The biaxial strain in the (001) plane required for a prescribed strain normal to the plane in MnAg2SnS4 (I-42m)

This search targets a strain normal to the plane of -1.649 % (within 0.300 %) for MnAg2SnS4 (I-42m) by varying the biaxial strain in the (001) plane. All runs use PBEsol in VASP. I could only run calculations at -2, -1, +1 and +2 %, so the answer is restricted to these settings.

At -2 %, the first calculation yields 2.845 %. At this point my result was too high. It is known that a crystal that is stretched in a plane usually gets thinner across it, so the next setting I chose was -1 %, and it yielded 1.428 %. The last two runs, joined by a straight line, put the target at roughly +1.2 %. At +1 %, the nearest available setting, I find -1.446 %. The run at +1 % gives -1.446 % and thus meets the target. In total, I needed three runs.